Question: at which biaxial strain in the (0001) plane does the density of TaNbCo4 (R-3m) reach 10.918 g/cm³, within 0.030 g/cm³? Answered by calculations with PBEsol in VASP 6.6.1. The calculations can be done at 0, +1.5, +3 and +4.5 % and at no other settings.

The first calculation, at 0 %, yields 11.579 g/cm³. With the value too high, +3 % is taken next, since stretching a crystal usually lowers its density. Obtained: 11.135 g/cm³. A linear estimate gives about +4.5 %. Run at +4.5 %, nearest possible: 10.930 g/cm³. The target was 10.918 g/cm³, and this result is within tolerance. Done.